Using MACE-MPA-0 in MACE, the Young's modulus is calculated for one candidate after another, in order to find which of 9 crystals that contain magnesium reaches 36 GPa within 4 GPa. Earlier calculations give the following values of mean nearest-neighbour distance for the candidates.

```
candidate     structure  mean nearest-neighbour distance (Å)
Mg2InAgSe4           Cm                                2.598
Mg2ScCuS4         I-42m                                2.402
MgAgP              Pnma                                2.586
Mg2Sb3AsO12        Cmm2                                1.960
Mg7Mn             Fm-3m                                3.119
LiMgOs2O6           R32                                1.955
MgBe4Au3             R3                                2.434
MgZn2CdO4            P1                                2.002
Mg2ZnHgTe2S2       Fmm2                                2.536
```

Among crystals that contain magnesium, the Young's modulus has in earlier results mostly fallen as the mean nearest-neighbour distance rises, and the search is guided accordingly. The first candidate is MgZn2CdO4, whose Young's modulus comes out as 73 GPa. To lower the result, the search moves to a larger mean nearest-neighbour distance: Mg2ScCuS4, with 2.402 Å, gives 46 GPa. The last two results, joined by a straight line, point to a mean nearest-neighbour distance of about 2.550 Å. The nearest candidate left is Mg2ZnHgTe2S2 (2.536 Å), which gives 42 GPa. A straight line through the last two results puts the target at a mean nearest-neighbour distance of about 2.737 Å. Of the crystals left, Mg2InAgSe4 comes nearest, with 2.598 Å. It gives 38 GPa. This crystal is therefore the one sought, and the search ends.